Finding the biaxial strain in the (001) plane that gives ZrWTe8 (P422) a chosen density

Suppose we need the density of ZrWTe8 (P422) to be 7.01 g/cm³, within 0.02 g/cm³. We find the biaxial strain in the (001) plane that achieves this by calculating with PBEsol in CP2K 2026.2 at one setting after another. The calculations can only be run at the following settings: 0, +1.2, +2.4 and +3.6 %.

Our first calculation is at 0 %. The result is 7.15 g/cm³.
The result so far is too high. Since stretching a crystal usually lowers its density, the next setting should lie on the side that corrects this, so we ran +1.2 %, which gave 7.01 g/cm³.
The value is within the tolerance, which completes the search after two runs.